Target for this series: a band gap of 0.905 eV for Mg2C (antifluorite), within 0.050 eV, by adjusting the thickness of a film with (110) faces. Calculations are done with r2SCAN in VASP. The accessible settings are limited to 3.8, 7.7, 11.5 and 15.3 Å, and the answer is therefore confined to these values.

Starting at 7.7 Å, the calculation yielded 0.540 eV. The value falls short of the target, and one run alone does not indicate the direction. A second run at 11.5 Å gave 0.804 eV. The change was in the right direction but insufficient, so the setting was moved further, to 15.3 Å. It gave 0.940 eV. The target is thus met within the tolerance, and the search concludes.